Among 9 crystals of space group P-4m2, we look for an effective electron mass of 0.41 mₑ, within 0.01 mₑ. The effective electron mass of each candidate is calculated in turn, with PBE in VASP 6.6.1.

For each candidate, the band gap is known from previous calculations. We list these values first.

\begin{tabular}{lr}
\hline
candidate & band gap (eV) \\
\hline
Zr2HfSiO8 & 1.6 \\
RbScCdN2 & 0.4 \\
RbCaScN2 & 1.1 \\
Zr2HfGeO8 & 1.0 \\
Zr2HfSnO8 & 2.4 \\
Al3GaSb2P2 & 0.8 \\
Ga4P3N & 0.5 \\
Si14GeSn & 0.3 \\
HfSiO4 & 2.2 \\
\hline
\end{tabular}

Earlier results for crystals of space group P-4m2 show that those with a larger band gap mostly have a larger effective electron mass. We use this to guide the choice.

The search starts at Zr2HfGeO8, and the effective electron mass we obtain is 0.36 mₑ. To bring the result up, we pick a crystal with a larger band gap, namely RbCaScN2 at 1.1 eV. The calculation gives 0.41 mₑ. This crystal meets the target of 0.41 mₑ within the tolerance, so it is the one we were looking for. The search took two runs.